Which of 15 crystals of space group Cm has a maximum zone-centre phonon frequency without LO shift of 294.90 cm⁻¹, within 10.00 cm⁻¹? The maximum zone-centre phonon frequency without LO shift is calculated one candidate at a time with MACE-MPA-0 in MACE.

The bulk modulus of each candidate is known from earlier calculations:

```
candidate    bulk modulus (GPa)
AlIn4SbP4                 65.66
Si5Sn2Pb                  55.20
Co5Ru3Si8                180.56
Mg2Zn5CdO8               115.91
Al3In2As4N                74.16
Zn6Al3GaO12              162.74
In5Sb2As2P                47.39
TaW2N3                   404.74
Hf3Nb3C5                 239.66
Ta3NbC5                  224.90
TaCrWAsP2                184.33
In4Sb2AsP                 46.31
HfTaNbN3                 320.74
Ga3BiSbP                  51.26
Hf2Al3Cu                 121.40
```

Among crystals of space group Cm, earlier results link a higher bulk modulus to a higher maximum zone-centre phonon frequency without LO shift in most cases. We use this to choose. The search begins with Hf2Al3Cu. The calculated maximum zone-centre phonon frequency without LO shift is 398.18 cm⁻¹. The result exceeds the target. We move to In5Sb2As2P, with a lower bulk modulus of 47.39 GPa, and get 292.84 cm⁻¹. This crystal matches the target. No further candidates are needed.